The search covers 12 crystals that contain potassium. Longitudinal speed of sound is calculated successively with r2SCAN in VASP 6.6.1 until a value within 0.100 km/s of 3.243 km/s is found.

For each candidate, the mean nearest-neighbour distance from earlier calculations is listed below.

```
candidate	structure	mean nearest-neighbour distance (Å)
KMnF3	cubic perovskite	2.265
K2ReBr6	Fm-3m	2.781
KTaO3	R-3	2.080
K2NiCl4	P4/mmm	2.484
K4CdAs2	R-3m	2.995
K4NiPdAs4	C2/m	2.752
K4CdP2	R-3m	2.916
KI	rock salt	3.547
KTlBr2	P-3m1	3.315
Rb2KAlF6	Fm-3m	2.137
KCdF3	cubic perovskite	2.382
KHf2BiO6	P4/mmm	2.200
```

Among crystals that contain potassium, a larger mean nearest-neighbour distance has mostly gone with a lower longitudinal speed of sound in earlier results, and the search uses this.

Candidate 1: KHf2BiO6, result 5.982 km/s. Since the value is above the target, KTlBr2 is chosen for its larger mean nearest-neighbour distance (3.315 Å). Result: 2.419 km/s. Fitting a straight line to the last two points gives a mean nearest-neighbour distance of about 3.057 Å. K4CdAs2, at 2.995 Å, is the nearest match left. It yields 3.219 km/s. Search complete: this crystal meets 3.243 km/s.